9 crystals of three elements are candidates. Goal: isotopically pure lattice thermal conductivity at 300 K 17.6 W/(m K) within 1.0 W/(m K). The isotopically pure lattice thermal conductivity at 300 K of each is computed in turn with PBEsol in the unnamed code. Candidates and their known mean atomic mass:

<table>
<tr><th>candidate</th><th>structure</th><th>mean atomic mass (u)</th></tr>
<tr><td>Si3SnO8</td><td>Cmmm</td><td>27.58</td></tr>
<tr><td>ZnCdO2</td><td>P-4m2</td><td>52.45</td></tr>
<tr><td>Al3InP4</td><td>Pmm2</td><td>39.96</td></tr>
<tr><td>MgZn2Te3</td><td>P3m1</td><td>89.64</td></tr>
<tr><td>Ga3AlAs4</td><td>Amm2</td><td>66.98</td></tr>
<tr><td>MoPbO4</td><td>I4_1/a</td><td>61.19</td></tr>
<tr><td>Mg2Cd3Te5</td><td>R3m</td><td>102.38</td></tr>
<tr><td>Ge2SiN4</td><td>R3m</td><td>32.77</td></tr>
<tr><td>Al5InSb6</td><td>C222</td><td>81.69</td></tr>
</table>

For crystals of three elements, earlier results indicate that isotopically pure lattice thermal conductivities at 300 K mostly fall as mean atomic masses rise. Candidates are chosen accordingly.

Candidate 1, Ga3AlAs4: isotopically pure lattice thermal conductivity at 300 K 29.2 W/(m K). Too high. Next is MgZn2Te3, with the higher mean atomic mass of 89.64 u, giving 9.8 W/(m K). The last two results, joined by a straight line, place the target near a mean atomic mass of 80.53 u. Al5InSb6, with 81.69 u, is closest of those left. Result: 17.5 W/(m K). This crystal matches the target of 17.6 W/(m K). The search ends after three runs.